## Selecting from films that contain manganese by surface energy

Which of 14 films that contain manganese has a surface energy of 2.00 J/m², within 0.06 J/m²? We calculate the surface energy candidate by candidate with PET-OMat-S in UPET. The table below lists the mean nearest-neighbour distance of each candidate from earlier calculations.

| candidate | crystal structure | film | mean nearest-neighbour distance (Å) |
|---|---|---|---|
| TiMnZnPb(110) | Pmm2 | 7.1 Å | 2.7595 |
| MnSi(001) | P2_13 | 8.9 Å | 2.3369 |
| MnGaCo2(110) | Heusler | 8.0 Å | 2.4360 |
| MnPt3(111) | Cu3Au type | 8.9 Å | 2.7342 |
| Mn2Cu3(100) | C2/m | 3.7 Å | 2.5174 |
| Mn2CoNi(110) | P4/mmm | 4.0 Å | 2.4410 |
| MnFe2Ni3(110) | Pmmm | 8.1 Å | 2.4617 |
| MnNi3(111) | Cu3Au type | 4.0 Å | 2.4550 |
| NbMnO4(100) | I-4m2 | 7.9 Å | 1.8881 |
| MnWSi2(010) | Amm2 | 4.5 Å | 2.3405 |
| MnFe(110) | CsCl type | 5.9 Å | 2.4020 |
| Mn2AlAu(110) | Pmmm | 9.0 Å | 2.6677 |
| CeMn2Ge2(100) | I4/mmm | 7.9 Å | 2.5444 |
| Mn3Sn(0001) | P6_3/mmc | 4.3 Å | 2.5625 |

Among films that contain manganese, a larger mean nearest-neighbour distance has mostly gone together with a lower surface energy in earlier results, and the search makes use of this.

The first candidate is MnGaCo2(110), and its surface energy comes out as 2.15 J/m². This is too high, so we take a crystal with a larger mean nearest-neighbour distance next: MnFe2Ni3(110), whose mean nearest-neighbour distance is 2.4617 Å. It gives 2.03 J/m². This crystal is the one the search looks for, and the search ends after two runs.